Screening crystals that contain palladium for a target phonon-limited resistivity at 300 K

The study searches 11 crystals that contain palladium for one with a phonon-limited resistivity at 300 K of 39.17 μΩ cm, within 0.80 μΩ cm. We compute the phonon-limited resistivity at 300 K for one candidate after another, using r2SCAN in the unnamed plane-wave code. The table below lists the Drude plasma energy of every candidate from earlier calculations.

```
candidate  structure  Drude plasma energy (eV)
V3Pd2         I4/mmm                       4.5
AuPd3         I4/mmm                       5.2
AuPd          P4/mmm                       6.6
Au3Pd           Pmm2                       6.8
InAu2Pd       P4/mmm                       6.8
InCuPd2       I4/mmm                       7.0
Zr2PdSb3       P-4m2                       3.9
PdPt3         I4/mmm                       6.8
InAu2Pd        I-4m2                       7.5
SrPdGe3         I4mm                       5.2
InAuPd2       P4/mmm                       4.0
```

Earlier work on crystals that contain palladium shows the phonon-limited resistivity at 300 K mostly falling as the Drude plasma energy rises, so candidates with a higher Drude plasma energy are expected to have a lower phonon-limited resistivity at 300 K.

AuPd comes first and gives 2.70 μΩ cm. The result falls short of the target. We therefore pick Zr2PdSb3, whose Drude plasma energy is lower at 3.9 eV, and obtain 39.52 μΩ cm. This crystal is the one the search looks for, so it ends here.